A search was made for the strain along [010] under uniaxial stress at which the volume per atom of In4Cu4Se7S (Imm2) equals 23.66 Å³ to within 0.01 Å³, using PET-OMAD-S as implemented in UPET 0.3.1. Calculations are available only at -3.6, -2.4, -1.2 and 0 %, so the search is confined to these settings.

A first run at -1.2 % produces 23.56 Å³. It is known that stretching a crystal usually gives it more volume. As the result so far was too low, the search continued with 0 %, yielding 23.65 Å³. This is close enough to the target of 23.66 Å³, and the search ended after two runs.